The aim of this numerical experiment is to find the pressure at which the volume per atom of GeO2 (rutile) reaches 9.083 Å³, within 0.020 Å³, using PET-MAD-S 1.6 calculations in UPET. Within the present set of calculations, the setting can take only the values 0, 3, 6, 9 and 12 GPa, and values in between are not accessible.

The first run, at 0 GPa, gives 9.311 Å³. As the current result is too high and pressure lowers the volume per atom, the search continues on the side this indicates, with 6 GPa. That run gives 9.088 Å³. This lies within the tolerance around the target of 9.083 Å³, so the search ends here after two runs.